I went looking among 15 crystals that contain zirconium for one with a volume per atom of 11.890 Å³ (tolerance 0.400 Å³), running the unnamed code with PBEsol+U on one candidate after another.

The table below gives the mean atomic mass of each candidate, known before the search.

| candidate | mean atomic mass (u) |
|---|---|
| Zr2HfTiS8 (P-4m2) | 55.4 |
| BaCaZr2O6 (Fm-3m) | 45.6 |
| ZrSiO4 (F-43m) | 30.6 |
| ZrHfTiGeO8 (P2) | 43.2 |
| ZrTi3O8 (I-42m) | 30.2 |
| Zr2HfTiO8 (P-4m2) | 44.7 |
| ZrSO (P4/nmm) | 46.4 |
| ZrSiO4 (Cmmm) | 30.6 |
| Ba2ZrSnO6 (Fm-3m) | 58.1 |
| ZrTiPb2O6 (Pmm2) | 64.9 |
| ZrHf2TiO8 (C222) | 52.0 |
| ZrHfTi2O8 (I-4) | 41.1 |
| ZrTiGe2O8 (C222) | 34.4 |
| Sr2ZrTiO6 (Fm-3m) | 41.0 |
| Ba2ZrSnO6 (P4/mmm) | 58.1 |

For crystals that contain zirconium, previous results suggest that a higher mean atomic mass tends to mean a larger volume per atom, and I picked candidates accordingly.

I started with ZrSiO4 (Cmmm), whose volume per atom came out at 10.275 Å³. As the last result was too low, the search moved to a higher mean atomic mass and took ZrTiGe2O8 (34.4 u), giving 11.767 Å³. So this is the crystal I was looking for, and I stopped after two runs.